Using PBE in Quantum ESPRESSO 7.5, I look for the biaxial strain in the (001) plane at which InP (zinc blende) reaches a band gap of 0.19 eV, within 0.01 eV. Available settings: -1, 0, +1 and +2 %. Calculations at other settings are not possible.

I start at -1 % and obtain 0.44 eV. My first run used the setting at one end of the range, and its result came out too high. That leaves only settings on one side, so I ran +1 % next, which gives 0.31 eV. From a straight line through the last two points, the target lies at roughly +2.8 %. I use +2 % and get 0.20 eV. It matches the target of 0.19 eV within the tolerance. Search complete.